Here we ask which of 16 crystals of space group Pm that contain tin comes within 2.0 GPa of a shear modulus of 24.0 GPa. Calculations with MACE-MPA-0 in MACE are run for one candidate after another. For each candidate, the volume per atom is already known from earlier calculations. The values are collected in the following table.

```
candidate      volume per atom (Å³)
Sn2Pb2Te2SeS                 31.278
Cd3Ni2AgPtSn3                19.998
Ni3Au3Sn2                    16.247
SiGeSn4N8                    15.144
Mn3Ni3Sn2                    14.245
NiCu3Au2Sn2                  15.877
Mg2Sn2SeS3                   22.442
SiGe4SnN8                    13.028
MgIn2SnN4                    15.248
NaLiLa2Sn4O12                13.138
Zr3Si4SnS2O14                12.935
Cd3Ni2Pt2Sn3                 19.545
Si2GeSn3N8                   13.826
Si2GeSnPbC3                  16.193
Zn3CdSn2O8                   12.566
Cd3Ni2Ag2Sn3                 20.582
```

We can use what earlier results tell us about crystals of space group Pm that contain tin. In these, the ones with a larger volume per atom mostly have a lower shear modulus, and this steers the search. Starting with Mn3Ni3Sn2, we find a shear modulus of 46.5 GPa. The value lies above the target, so we turn to Cd3Ni2Ag2Sn3, whose volume per atom of 20.582 Å³ is larger. It comes out at 20.1 GPa. From a straight line through the previous two results, the target should sit at a volume per atom near 19.646 Å³. The best match left is Cd3Ni2Pt2Sn3, whose volume per atom is 19.545 Å³, and it gives 28.4 GPa. We are too high, which points to a crystal with a larger volume per atom. With 19.998 Å³, Cd3Ni2AgPtSn3 fits, and it gives 25.2 GPa. So this crystal is the one we were searching for, and we can stop here.